**Locating a wanted Young's modulus among crystals of three elements**

Which of 10 crystals of three elements has a Young's modulus of 71.9 GPa, within 10.0 GPa? The Young's modulus is calculated with PET-OMat-S in UPET 0.3.1, one candidate at a time. The following table lists the volume per atom of each candidate, taken from earlier calculations.

```
candidate,structure,volume per atom (Å³)
LiPdPt3,P2_1/m,14.9
Zn3Ga2Pt3,Pm,15.2
ZrTaC2,P-3m1,12.1
Mn5Fe3Pt8,Amm2,14.6
Co3Ni2Si10,I4/mmm,12.9
NbPtSi2,P4/mmm,14.8
Mn3Ni8Pt,P4/mmm,11.7
Nb4CrN5,C2/m,10.6
ZrSiGe2,Amm2,21.0
LuSc4N5,I4/m,11.9
```

Since earlier results for crystals of three elements show that those with a larger volume per atom mostly have a lower Young's modulus, the volume per atom of each candidate offered a guide to where its Young's modulus would lie.

For the first candidate, LiPdPt3, the calculated Young's modulus is 177.8 GPa. This is above the target, and Zn3Ga2Pt3 is chosen next for its larger volume per atom of 15.2 Å³. It yields 77.7 GPa. The crystal therefore meets the condition, and no further candidates need to be checked.